# Finding the share of Ge replaced by C at which Si2GeSn (P31m) reaches a target Debye temperature

We look for the share of Ge replaced by C at which Si2GeSn (P31m) has a Debye temperature of 448.72 K. A difference of 8.00 K is allowed. The runs use PET-MAD-S 1.6 in UPET. The available settings are 0, 33.3, 66.7 and 100 %. Runs at any other setting are not possible.

We begin with 0 % and obtain 350.60 K. The first setting lies at the end of the range. Its value is too low. So the search continues on the one side that is left, with 33.3 %. This gives 397.62 K. We draw a straight line through the last two results. It meets the target near 69 %. We run at 66.7 %, the closest setting, and get 448.17 K. The value matches 448.72 K within the tolerance, and no further run is needed.